Calculations with CHGNet 0.3.0 in the chgnet package are used to determine the pressure at which the mean nearest-neighbour distance of Al4Ni3Pt (R3) equals 2.4272 Å, within a tolerance of 0.0010 Å. The setup permits calculations at 0, 1.5, 3 and 6 GPa, and no other values can be chosen.

Starting at 0 GPa, the value comes out as 2.4545 Å.

Because the current value is too high and pressure usually brings the atoms closer together, the setting is moved accordingly. The run at 3 GPa gives 2.4397 Å.

According to a straight line through the last two points, the target lies at roughly 5.5 GPa. At 6 GPa, the nearest available setting, the value is 2.4269 Å.

With this value the target of 2.4272 Å is met within the tolerance, and the search is finished.